Question: at what pressure does the density of TiNiSi4 (P2/c) reach 4.637 g/cm³, within 0.020 g/cm³? I answered this with PBEsol calculations in VASP. Only 0, 2.5, 5 and 10 GPa can be run, and nothing in between.

First run, at 10 GPa: 4.973 g/cm³. The value so far is too high. Since pressure raises the density, the next setting to try is 5 GPa, which gives 4.811 g/cm³. A straight-line estimate through the last two runs gives about −0.4 GPa. Running the nearest setting, 0 GPa, yields 4.628 g/cm³. The target was 4.637 g/cm³, and this result is within the tolerance, which ends the search.